The task was to determine the share of Y replaced by Ga that brings the band gap of Y2Sc3N5 (C2/m) to 1.2 eV within 0.1 eV. I used TPSS in VASP for this. The crystal structures had been relaxed beforehand with PBEsol. The calculations can only be carried out at 25, 50, 75 and 100 %, so the answer is limited to these settings.

The starting point was 25 %, where the result was 0.3 eV. 50 % was tried next, because the first run, made at the end of the range of settings, gave a value that was too low and left candidates on one side only. It gave 0.6 eV.

The last two runs, joined by a straight line, suggest about 100 %. At 100 %, the nearest setting available, the result was 1.2 eV. At 100 % the value of 1.2 eV meets the target of 1.2 eV, and the search was complete after three runs.

The following table summarises each run in turn, from first to last.

```
share replaced (%)  band gap (eV)
25                            0.3
50                            0.6
100                           1.2
```